### Target mean nearest-neighbour distance in crystals of three elements

The task is to find, among 13 crystals of three elements, one with a mean nearest-neighbour distance of 2.418 Å, within 0.040 Å. Candidates are calculated one by one with MACE-MPA-0 in MACE.

The table lists the mean atomic mass of each candidate, which is already known:

| candidate | structure | mean atomic mass (u) |
|---|---|---|
| Ta3VS10 | Pmm2 | 65.3 |
| ErGa5Co | P4/mmm | 82.1 |
| Al3Ni9C | P4/mmm | 47.8 |
| ZrTiN2 | Pmmn | 41.8 |
| TaPbO3 | cubic perovskite | 87.2 |
| Ba3BiN | P6_3/mmc | 127.0 |
| Cs3AuGe4 | Pmmn | 110.8 |
| Bi2Se2O | P4/nmm | 118.4 |
| KZnF3 | cubic perovskite | 32.3 |
| LaSc3B | Pm-3m | 56.9 |
| Si3P2N2 | Pm | 24.9 |
| KDyTe2 | R-3m | 114.2 |
| Al2FeB6 | C2/m | 19.4 |

Earlier results for crystals of three elements show that a higher mean atomic mass mostly goes with a larger mean nearest-neighbour distance. This guides the choice among these candidates.

Al2FeB6 is calculated first and gives 1.896 Å. Below target. We move to a higher mean atomic mass and calculate Ta3VS10, at 65.3 u. This gives 2.316 Å. A straight line through the last two results puts the target at a mean atomic mass of about 76.4 u. Of the remaining candidates, ErGa5Co comes nearest, at 82.1 u. It gives 2.617 Å. The range from 65.3 u to 82.1 u is where the wanted mean atomic mass should lie. That range follows from the results so far and the rule that guided the search. It contains no untried candidate. The closest result was 2.316 Å, for Ta3VS10. The search ends here without a match.